Selecting from films that contain indium by surface energy

The search covers 9 films that contain indium. For each candidate, VASP 6.6.1 calculates the surface energy with PBEsol. The target is 2.447 J/m², with a tolerance of 0.040 J/m².

Earlier calculations provide the starting data. The table lists the mean nearest-neighbour distance for each candidate.

| candidate | crystal structure | film | mean nearest-neighbour distance (Å) |
|---|---|---|---|
| GaIn3Bi4(001) | I-42m | 14.7 Å | 2.9821 |
| AlGaInP3(010) | Cm | 7.9 Å | 2.3673 |
| Ga4InP5(11-20) | R3m | 5.9 Å | 2.3539 |
| AlIn2As3(010) | Imm2 | 18.9 Å | 2.5191 |
| ScAlInN3(11-20) | P3m1 | 4.7 Å | 2.0861 |
| Ga2InSb2P(010) | Imm2 | 8.6 Å | 2.5549 |
| AlGaIn4N6(010) | Cm | 5.1 Å | 1.9823 |
| InAs(110) | zinc blende | 17.2 Å | 2.6255 |
| Ga2InP3(100) | Imm2 | 7.9 Å | 2.3656 |

The choice of candidates is guided by earlier results for films that contain indium. In these, the surface energy is mostly lower when the mean nearest-neighbour distance is larger.

The first calculation is for GaIn3Bi4(001). The surface energy is 0.275 J/m². Since the value is too low, the next crystal needs a smaller mean nearest-neighbour distance. ScAlInN3(11-20) has a mean nearest-neighbour distance of 2.0861 Å. Its calculated value is 2.469 J/m². This is the crystal the search was looking for. It was found after two runs.